Which of 12 single layers has an electron affinity of 4.312 eV, within 0.070 eV? The electron affinity is calculated for one candidate at a time. The calculations use PBE0@PBE in GPAW. These calculations used fixed structures. They had been relaxed earlier with PBE.

We start from known values. Earlier calculations give the band gap of all candidates, listed here.

```json
[
  {"candidate": "Zr2PtSe3S3", "band gap (eV)": 2.221},
  {"candidate": "BiSb5Se9", "band gap (eV)": 1.511},
  {"candidate": "WMoTe4", "band gap (eV)": 2.207},
  {"candidate": "WO2", "band gap (eV)": 2.762},
  {"candidate": "GaTeCl", "band gap (eV)": 3.775},
  {"candidate": "CaBr2", "band gap (eV)": 7.277},
  {"candidate": "AuCl", "band gap (eV)": 4.040},
  {"candidate": "Ge4Te3Se", "band gap (eV)": 1.938},
  {"candidate": "SiGeAsP", "band gap (eV)": 2.920},
  {"candidate": "Sn2Se3S", "band gap (eV)": 2.090},
  {"candidate": "GeI2", "band gap (eV)": 3.525},
  {"candidate": "Hf3TeSeS4", "band gap (eV)": 2.284}
]
```

For single layers, earlier results link two properties. When the band gap is larger, the electron affinity is mostly smaller. The search follows this trend. The first calculation is for Sn2Se3S. It gives an electron affinity of 4.836 eV. The result is above the target. A crystal with a larger band gap is needed. SiGeAsP has a band gap of 2.920 eV, and it gives 3.323 eV. Draw a straight line through the last two results. It reaches the target near a band gap of 2.377 eV. The closest remaining candidate is Hf3TeSeS4, with 2.284 eV. Its result is 4.265 eV. That is close enough to 4.312 eV. So this crystal is the answer. It took three runs.